### Locating a target formation energy within a set of crystals of four elements

Among 15 crystals of four elements, we searched for one with a formation energy of −1.4042 eV/atom, within 0.1000 eV/atom, calculating one candidate at a time with CP2K at the PBE level.

Table entries below give the volume per atom of each candidate as known from earlier calculations.

```
candidate,volume per atom (Å³)
Zr4Al2SbP (Pm),19.81
Si3Ge2SnC2 (P3m1),16.25
TiTaCuRu (F-43m),15.21
LaY3Zr4O14 (R-3m),13.65
SiSn2CO8 (C2),14.11
Al2In5As6P (Imm2),27.54
PtIr3Si3Ge (Pm),15.05
Li2HfMoO4 (P-6m2),10.00
ZnAl4CdO8 (F-43m),10.37
ZrTi2PbS6 (P4/mmm),20.50
CaTi2PbO6 (P4/mmm),12.19
Lu2Y2S5O (C2),22.48
NaLuPd6O8 (Pm-3),12.30
BaCd2AsP (P4mm),31.05
Y2GaInO6 (P-6m2),13.72
```

For crystals of four elements, earlier results indicate that the formation energy is mostly higher where the volume per atom is larger. We use this to guide the choice.

The first candidate is PtIr3Si3Ge, with a calculated formation energy of −0.5848 eV/atom. As the result is too high, ZnAl4CdO8 was taken next because of its smaller volume per atom, 10.37 Å³, and it gives −2.4790 eV/atom. On a linear estimate from the two most recent results, the target corresponds to a volume per atom near 13.03 Å³. The closest remaining candidate is LaY3Zr4O14, at 13.65 Å³. Its result is −3.4763 eV/atom. The result for LaY3Zr4O14 runs counter to the rule of thumb and lies further from the target, so the volume per atom does not settle the matter by itself. Since the result falls short of the target, we moved to a larger volume per atom and calculated SiSn2CO8 (14.11 Å³), obtaining −1.4613 eV/atom. The search therefore ends with this crystal, which is the one that was sought.